Among 11 crystals that contain nitrogen, one with a shear modulus of 61.2 GPa, within 3.0 GPa, is sought. Candidates are calculated one at a time with SevenNet-0 in SevenNet. Earlier calculations supply the volume per atom of the candidates, which the table below collects.

| candidate | structure | volume per atom (Å³) |
|---|---|---|
| Zr2SN | P4/mmm | 14.878 |
| Nb2Cr2CN | P4mm | 11.314 |
| ZrHfN2 | P-6m2 | 11.986 |
| NaNO3 | R-3c | 13.038 |
| Cr3GaN | Pm-3m | 11.207 |
| WN | WC type | 10.398 |
| Ti4Ru2CN | P-3m1 | 12.857 |
| Hf3Ta2WN6 | P-6 | 11.936 |
| La2C2BrN4Cl | Pm | 16.768 |
| ZrMoCN | R3m | 11.247 |
| GaInAsN | I2_12_12_1 | 19.564 |

The choice is guided by earlier results for crystals that contain nitrogen, in which the shear modulus is mostly lower where the volume per atom is larger.

For WN, the first candidate, the shear modulus comes out as 95.7 GPa. Since the result is too high, NaNO3 is taken next, with its larger volume per atom of 13.038 Å³. It gives 11.9 GPa. A straight line through the last two results puts the target at a volume per atom of about 11.485 Å³. Of the crystals left, Nb2Cr2CN comes nearest, at 11.314 Å³, and gives 72.4 GPa. A linear estimate from the last two results places the target near a volume per atom of 11.633 Å³. The closest remaining candidate is Hf3Ta2WN6 (11.936 Å³), which gives 61.4 GPa. With this value inside the tolerance, the search is complete after four runs.